Which of these 9 crystals of three elements has a maximum zone-centre phonon frequency without LO shift of 395 cm⁻¹, within 8 cm⁻¹? We calculate the maximum zone-centre phonon frequency without LO shift one candidate at a time with r2SCAN in the unnamed code. For each candidate, the mean nearest-neighbour distance is known from calculations done before. The values are:

```
candidate     structure  mean nearest-neighbour distance (Å)
Ga3AsP2           P-4m2                                 2.38
ThOs2Si2         I4/mmm                                 2.57
CsRe2P2          I4/mmm                                 2.66
AlAgSe2            P3m1                                 2.55
Sn2Se3S            Fmm2                                 2.57
TaNb2W          Heusler                                 2.82
KCd4P3             R-3m                                 2.69
Si7GeC8              Pm                                 1.89
LaPdSn     half-Heusler                                 2.97
```

Among crystals of three elements, a larger mean nearest-neighbour distance has mostly gone with a lower maximum zone-centre phonon frequency without LO shift in earlier results, so that is our guide here. First up is TaNb2W, with a maximum zone-centre phonon frequency without LO shift of 218 cm⁻¹. To bring the value up to the target, we chose a crystal with a smaller mean nearest-neighbour distance, namely ThOs2Si2 at 2.57 Å. The result is 398 cm⁻¹. That matches the target of 395 cm⁻¹, so this crystal is our answer and the search is done.